Selecting one of the crystals of space group I4_1md by its mean nearest-neighbour distance

The search looks among 8 crystals of space group I4_1md for one with a mean nearest-neighbour distance of 2.521 Å, within 0.030 Å. Each candidate is calculated in turn with SevenNet-0 in SevenNet 0.13.0.

Each candidate's mean atomic mass is known beforehand, as listed below.

| candidate | mean atomic mass (u) |
|---|---|
| NbBi | 150.94 |
| WAs | 129.38 |
| TaAlSe4 | 87.30 |
| TaAlO4 | 45.32 |
| FeMoB2 | 43.35 |
| TiVO4 | 27.13 |
| NbN | 53.46 |
| LaPtSi | 120.69 |

In crystals of space group I4_1md, the mean atomic mass and the mean nearest-neighbour distance mostly rise together, as earlier results show. Those with a higher mean atomic mass thus tend to have a larger mean nearest-neighbour distance. This guided the search.

1. First, NbBi is tried. It gives a mean nearest-neighbour distance of 2.930 Å.
2. This is too high. A crystal with a lower mean atomic mass is next. This is TaAlSe4, with a mean atomic mass of 87.30 u. It gives 2.521 Å.

TaAlSe4 meets the target with 2.521 Å. The search took two runs.